Among 11 crystals of space group I-4m2, which one has a volume per atom of 29.544 Å³ to within 0.800 Å³? We calculate the volume per atom with optB88-vdW in SIESTA, taking one candidate at a time. As a guide, the following table lists the known mean atomic mass of each candidate.

| candidate | mean atomic mass (u) |
|---|---|
| GaSn | 94.22 |
| Sc2AsPO8 | 26.98 |
| SnPb | 162.95 |
| AlGa2N3 | 34.74 |
| LaTaO4 | 63.98 |
| MgZn2Se2S | 57.51 |
| Al3Sb2As | 66.56 |
| SnSb | 120.23 |
| KMg2AsS | 38.94 |
| ScGa2N3 | 37.74 |
| Zn5SeS4 | 53.41 |

The search is guided by a trend seen in earlier results for crystals of space group I-4m2, namely that those with a higher mean atomic mass mostly also have a larger volume per atom. The first candidate is MgZn2Se2S. Its volume per atom is 23.121 Å³. Too low. Following the rule of thumb, we move to a higher mean atomic mass and calculate GaSn (94.22 u), which gives 25.033 Å³. We are below the target, so a crystal with a higher mean atomic mass comes next. For SnSb, with 120.23 u, the value is 30.267 Å³. This crystal therefore meets the target of 29.544 Å³ within the tolerance, and the search ends after three runs.